# Finding a crystal with a given volume per atom among crystals of four elements

We now ask which of 12 crystals of four elements has a volume per atom of 16.9 Å³, within 0.7 Å³, calculating the volume per atom for one candidate at a time with HSE06 in the unnamed plane-wave code.

The table below lists the mean atomic mass of every candidate, which is known in advance.

```
candidate	mean atomic mass (u)
SrCu2SiS4 (I-42m)	46.38
Ga2In2Sb3As (Pmm2)	101.16
Ba2TlRuO6 (Fm-3m)	67.61
HfZn3AlGa2 (C2/m)	77.29
Ba2SrFe3O9 (P-3m1)	44.92
Nb2VCN2 (I4/mmm)	46.13
SiGe4Sn3C8 (Fmm2)	48.18
HfTaMoC3 (Imm2)	81.90
TiMoSiC3 (P3m1)	34.66
ZrNb2WN4 (P3m1)	64.61
Al2CuAgTe4 (I-42m)	91.97
ZrTa2NbSi2 (Fmm2)	100.37
```

Since earlier results for crystals of four elements mostly pair a higher mean atomic mass with a larger volume per atom, we can use the mean atomic mass to steer the search among these candidates.

1. The first candidate is HfTaMoC3, and the calculation gives a volume per atom of 11.1 Å³.
2. As the last result is too low, we pick ZrTa2NbSi2, whose mean atomic mass of 100.37 u is higher, and find 16.7 Å³.

That falls within the tolerance, so the search ends here with this crystal after two runs.